## Matching a set bulk modulus within crystals that contain yttrium

Which of the 12 crystals that contain yttrium reaches a bulk modulus of 170.7 GPa, within 5.0 GPa, follows from calculations with PET-OMAD-S in UPET, run for one candidate at a time. The following table gives the mean nearest-neighbour distance of each candidate from earlier calculations.

```
candidate      structure  mean nearest-neighbour distance (Å)
YScGaN3             P3m1                                 2.24
Y3Mg3Ag2Hg          Amm2                                 2.89
Y3TlC              Pm-3m                                 2.63
YNiBi       half-Heusler                                 2.77
YOs4Sb12            Im-3                                 2.67
YAlInN3             C2/m                                 2.14
YScB4N6               Cm                                 1.67
YSc6N7              R-3m                                 2.25
YAl6GaN8              Pm                                 1.91
Y2ScAlN4            R-3m                                 2.26
YTe              WC type                                 3.07
YScN2               P3m1                                 2.22
```

The search relies on a trend from earlier results for crystals that contain yttrium: where the mean nearest-neighbour distance is larger, the bulk modulus is mostly lower.

The first candidate is YOs4Sb12. Its bulk modulus is 96.9 GPa. Too low. A candidate with a smaller mean nearest-neighbour distance follows, namely YAlInN3 at 2.14 Å, and yields 171.3 GPa. The search ends here, after two runs, with this crystal as the answer.